At which biaxial strain in the (001) plane does the in-plane stress of ScNbPb2O6 (Amm2) come to −2.689 GPa, give or take 0.500 GPa? We answer this with LAK runs in VASP 6.6.1. The available settings are limited to -2, -1, +1 and +2 %, and the answer must be sought among these.

First run at +1 %: 2.398 GPa. With the value too high and knowing that more stretching needs more tensile stress, we step over to −1 %. That run gives −2.684 GPa. This falls within the tolerance of the target, and the search ends after two runs.